## A crystal with a set minimum direct gap, chosen from crystals with the wurtzite structure

One candidate at a time, revPBE calculations in GPAW 26.7.0 give the minimum direct gap of 9 crystals with the wurtzite structure, with the aim of reaching 0.930 eV within 0.100 eV. The crystal structures had been relaxed with PBEsol before these calculations. The table below gives the known mean atomic mass of each candidate.

| candidate | mean atomic mass (u) |
|---|---|
| AlN | 20.5 |
| ZnTe | 96.5 |
| BAs | 42.9 |
| MgS | 28.2 |
| CdS | 72.2 |
| ZnS | 48.7 |
| CdTe | 120.0 |
| MgTe | 76.0 |
| BN | 12.4 |

Since earlier results for crystals with the wurtzite structure show that those with a higher mean atomic mass mostly have a smaller minimum direct gap, the mean atomic mass of each candidate offered a guide to where its minimum direct gap would lie.

Starting with MgTe, the calculation gives 2.492 eV.

This is too high, so a crystal with a higher mean atomic mass is next: ZnTe, whose mean atomic mass is 96.5 u. It gives 1.487 eV.

The last two results, joined by a straight line, point to a mean atomic mass of about 107.9 u. Running CdTe (120.0 u), the nearest remaining, gives 0.915 eV.

The target is reached with CdTe, at 0.915 eV. In total, three runs were made.